Problem: find a crystal among 12 crystals of three elements with a formation energy of -0.28 eV/atom, within 0.06 eV/atom. Method: calculate the formation energy with LDA in SIESTA, candidate by candidate.

We already know the mean atomic mass of each candidate. The values are these:

| candidate | mean atomic mass (u) |
|---|---|
| Sb4Te5Se (Cm) | 120.40 |
| BiSbTe3 (Immm) | 142.71 |
| CuAuSn (I4/mmm) | 126.41 |
| V6SbN2 (P312) | 50.60 |
| Ga4SbP3 (Amm2) | 61.70 |
| HfSi3C4 (P3m1) | 38.85 |
| CrMoO6 (P4/mmm) | 30.49 |
| InIrBi (half-Heusler) | 172.01 |
| In2Ge2O5 (P-3m1) | 50.54 |
| Au3PtSn4 (P2/m) | 157.60 |
| Rb2Mg5Sn3 (I4/mmm) | 64.86 |
| SiGe6Sn3 (R3m) | 82.00 |

Among crystals of three elements, a higher mean atomic mass mostly goes with a higher formation energy, according to earlier results. We use this to choose the next candidate.

We begin with BiSbTe3. Its formation energy comes out as -0.05 eV/atom.

The result is above the target. We therefore turn to a crystal with a lower mean atomic mass, namely CuAuSn (126.41 u), and obtain -0.07 eV/atom.

Since the value is too high, we choose Sb4Te5Se, whose mean atomic mass is lower, at 120.40 u. Its result is -0.09 eV/atom.

The value exceeds the target, which points to a crystal with a lower mean atomic mass. SiGe6Sn3 has 82.00 u, and its calculation gives 0.06 eV/atom.

Contrary to expectation, the result for SiGe6Sn3 lies further from the target. The mean atomic mass is only a rough guide, and we continue. Since the value is too high, we choose V6SbN2, whose mean atomic mass is lower, at 50.60 u. Its result is -0.51 eV/atom.

A straight line through the last two results puts the target at a mean atomic mass of about 63.27 u. Among the remaining candidates, Ga4SbP3 comes nearest, with 61.70 u, and gives -0.27 eV/atom.

The search is therefore complete after six runs, and this crystal is the answer.